Search over pressure for the target lattice parameter a of ZrAs (P6_3/mmc)

We looked for the pressure at which the lattice parameter a of ZrAs (P6_3/mmc) comes to 3.75 Å, allowing a tolerance of 0.01 Å. Each run used r2SCAN in VASP. Calculations are available only at the following settings: 0, 4, 8 and 16 GPa.

At 0 GPa, the starting point, the result is 3.83 Å.

The value so far is too high. Since pressure usually shortens the lattice parameters, the next setting to try is 8 GPa, which gives 3.75 Å. The search is finished: the result lies within the tolerance, reached in two runs.